## Finding the share of N replaced by P that gives Al3GaIn2N6 (P31m) the wanted volume per atom

For Al3GaIn2N6 (P31m), we search for the share of N replaced by P that gives a volume per atom of 21.146 Å³, within 0.400 Å³. Each run uses PBE in VASP. Only 0, 33.3, 50, 83.3 and 100 % are available as settings for the runs.

At 50 %, the first calculation yields 16.840 Å³. Since the value is too low and one point gives no direction, we add a run at 0 %, which yields 12.521 Å³.

A straight line through the last two runs reaches the target at about 100 %. The nearest available setting is 100 %, which gives 22.554 Å³. A straight line through the last two points meets the target at roughly 86 %. At 83.3 %, the nearest setting, we get 20.317 Å³. We find no setting that hits 21.146 Å³. The results for 83.3 % and 100 % sit on either side of it, both outside the tolerance. Of the two, 83.3 % is closer, with 20.317 Å³. A straight line through both results crosses 21.146 Å³ near 89 %.

The following table collects the runs described above in the order in which they were carried out.

```
share replaced (%),volume per atom (Å³)
50,16.840
0,12.521
100,22.554
83.3,20.317
```